**Finding the shear strain between [110] and [001] that gives KNbO3 (P4mm) a target mean nearest-neighbour distance**

This search looks for the shear strain between [110] and [001] that brings the mean nearest-neighbour distance of KNbO3 (P4mm) to 2.063 Å within 0.001 Å, using VASP 6.6.1 with r2SCAN. You can choose from 0, +1.8, +3.6 and +5.4 %. Other settings cannot be run.

At 0 %, the first calculation comes out at 2.094 Å.

With the first run at the end of the range already too high, every remaining candidate lies on one side. The workflow picks +3.6 % and obtains 2.061 Å.

The results at 0 % and +3.6 % lie on either side of the target. A run at +1.8 %, between them, gives 2.064 Å.

This meets the target within the tolerance. The search took three runs in total.